The aim was to find the biaxial strain in the (001) plane for which the band gap of GeO2 (rutile) equals 1.348 eV to within 0.020 eV. To this end, LDA calculations were run with FLEUR. All structures had been relaxed previously, using PBEsol. No runs can be carried out except at -1.5, 0, +1.5 and +3 %.

The starting point was +1.5 %, for which 1.438 eV was found. With the value above the target and only one run available, a second point was required. At 0 %, 1.565 eV was obtained. A straight line through the last two runs reaches the target at about +2.6 %. The nearest available setting, +3 %, was used next and gave 1.351 eV. The tolerance is met, and the search is concluded with three runs in total.